The search covers 11 crystals that contain gallium, with a band gap of 1.7 eV, within 0.1 eV, as the aim. One candidate at a time is calculated with PBE in VASP. Earlier calculations give the mean nearest-neighbour distance of each candidate, as listed in the table below.

```
candidate             mean nearest-neighbour distance (Å)
Ga3SbPN (Imm2)                                     2.2723
Al3Ga2SbAs2P2 (Cm)                                 2.4416
GaB2As3 (Imm2)                                     2.1529
AlGaIn2Sb2As2 (Pm)                                 2.6050
AlGa4InAs6 (C222)                                  2.5028
LaAl2GaO6 (R3)                                     1.9751
Y5GaN6 (Cm)                                        2.2000
Zn2AlGaIn2O8 (C2/m)                                2.0101
LiGaSeS (I2_12_12_1)                               2.3836
GaIn2SbN2 (P3m1)                                   2.2105
YAlGaN3 (Cm)                                       1.9802
```

Among crystals that contain gallium, a larger mean nearest-neighbour distance has mostly come with a smaller band gap in earlier results, which guides the selection.

1. Starting with LaAl2GaO6, the result is 3.7 eV.
2. Too high. Moving to a larger mean nearest-neighbour distance, the next candidate is Ga3SbPN (2.2723 Å), which gives 0.0 eV.
3. The last two results, joined by a straight line, point to a mean nearest-neighbour distance of about 2.1357 Å. Of the remaining crystals, GaB2As3, with 2.1529 Å, is closest and gives 0.5 eV.
4. This result is too low, so a crystal with a smaller mean nearest-neighbour distance is taken next: YAlGaN3, with a mean nearest-neighbour distance of 1.9802 Å. It gives 2.4 eV.
5. Drawn through the last two results, a straight line meets the target at a mean nearest-neighbour distance of about 2.0438 Å. Nearest among those left is Zn2AlGaIn2O8, at 2.0101 Å. It yields 1.7 eV.

The result meets the target of 1.7 eV within the tolerance, so this is the crystal sought.